**Which of the crystals of space group P4mm meets a target Fermi velocity**

One at a time, 13 crystals of space group P4mm are calculated with PBEsol in SIESTA 5.4.2 until one reaches a Fermi velocity of 3.21 ×10⁵ m/s, within 0.10 ×10⁵ m/s. The volume per atom of every candidate is known from earlier calculations:

```
candidate  volume per atom (Å³)
TiAlCoCu                 12.651
MnFeCoPt                 12.644
TiAlCoNi                 12.292
MnFeNiPt                 12.587
NiPtSi2                  12.958
TaAlNiRu                 13.854
NbAlRhRu                 14.441
TiAlCoPt                 13.586
TaAlRhRu                 14.434
MnFeNiPd                 12.530
NbAlCuAg                 14.958
MnCoPtRu                 12.837
TiAlCuAg                 14.699
```

Among crystals of space group P4mm, earlier results link a larger volume per atom to a higher Fermi velocity in most cases. The search uses this. The first candidate is MnCoPtRu, with a Fermi velocity of 2.68 ×10⁵ m/s. Below the target. Next is TiAlCoPt, whose volume per atom is larger at 13.586 Å³, giving 2.71 ×10⁵ m/s. This is too low, so the next candidate has a larger volume per atom: TaAlNiRu, at 13.854 Å³. It gives 3.14 ×10⁵ m/s. With this result, the crystal sought is found after three runs.